**The thickness of a film with (100) faces at which HfSiTe (P4/nmm) attains a prescribed surface energy**

The aim is to find the thickness of a film with (100) faces at which the surface energy of HfSiTe (P4/nmm) reaches 1.375 J/m² within 0.005 J/m². Each run uses MACE-MPA-0 in MACE 0.3.16. Only the settings 3.7, 5.5, 7.3 and 9.1 Å are available for calculation.

Run 1 is at 7.3 Å and gives 1.359 J/m².

The result is below the target. A second run at 5.5 Å is needed to find the direction. It gives 1.345 J/m².

The last step was in the wrong direction. Going the other way, the run at 9.1 Å gives 1.372 J/m².

The deviation from 1.375 J/m² is within the tolerance. In total, the search took three runs.